Among 11 crystals with the Heusler structure that contain nickel, I am looking for one with an elastic constant C11 of 149.63 GPa, within 3.00 GPa. I calculate the elastic constant C11 one candidate at a time with PET-OMat-S in UPET 0.3.1.

For each candidate, the volume per atom from earlier calculations is listed below.

\begin{tabular}{lr}
\hline
candidate & volume per atom (Å³) \\
\hline
AlNi2Ge & 12.24 \\
InNi2Sn & 15.77 \\
In2NiAg & 18.09 \\
Ni2AuSn & 14.82 \\
Al2NiRh & 12.90 \\
Al2NiPt & 13.46 \\
FeNi2Sb & 13.51 \\
MnGaNi2 & 12.12 \\
NiAg2Sn & 17.33 \\
LiNi2Sn & 13.43 \\
Ni2AgSn & 14.71 \\
\hline
\end{tabular}

Earlier results for crystals with the Heusler structure that contain nickel show that those with a larger volume per atom mostly have a lower elastic constant C11, and I used this to guide my choice.

The first candidate is FeNi2Sb, with an elastic constant C11 of 111.44 GPa. The value is below the target. I therefore chose MnGaNi2, with its smaller volume per atom of 12.12 Å³, and got 148.34 GPa. With this result, I have found the crystal I was looking for, after two runs.